To find which of 15 crystals that contain gallium has a minimum direct gap of 1.94 eV within 0.09 eV, candidates are calculated singly with HSE06@PBE in GPAW. All calculations use crystal structures relaxed previously with r2SCAN+D3(BJ).

For each candidate, the mean atomic mass is known in advance:

| candidate | structure | mean atomic mass (u) |
|---|---|---|
| GaSe | C2/m | 74.3 |
| Ga6Te2Se3S | Cm | 78.5 |
| GaInSeS | P6_3mc | 73.9 |
| Ga6Se5S | Cm | 70.4 |
| Ga2In4TeSe5 | Cm | 93.4 |
| Ga3InSe4 | Cm | 80.0 |
| Ga4TeSe3 | P2/m | 80.4 |
| ZnGa2S4 | I-42m | 47.6 |
| GaIn3Se2S2 | Pm | 79.5 |
| GaN5O14 | I-4 | 18.2 |
| GaInSe2 | Cm | 85.6 |
| GaInTe2 | P6_3mc | 109.9 |
| GaInS2 | P-3m1 | 62.2 |
| Ga2In6Te3Se5 | Pm | 100.4 |
| Ga2In2Se3S | Cm | 79.8 |

The choice among crystals that contain gallium is guided by earlier results. Within crystals that contain gallium, a higher mean atomic mass mostly comes with a smaller minimum direct gap. The search starts with Ga2In2Se3S, which gives 1.35 eV. The result falls short of the target. GaInS2, whose mean atomic mass is lower at 62.2 u, follows and gives 1.89 eV. The crystal matches the target of 1.94 eV. The search ends after two runs.